Biaxial strain in the (010) plane required for a target density in V2CdO6 (C2/m)

Calculations with AM05 in SIESTA 5.4.2 are used to find the biaxial strain in the (010) plane at which V2CdO6 (C2/m) has a density of 4.661 g/cm³, within 0.010 g/cm³. The available settings are limited to 0, +1, +2 and +3 %.

At +2 %, a value of 4.725 g/cm³ is obtained in the first run. The value obtained so far is too high. Since stretching a crystal usually lowers its density, +3 % was run next, and 4.663 g/cm³ was obtained. With this, 4.661 g/cm³ is reached within the tolerance, and no further setting is tried.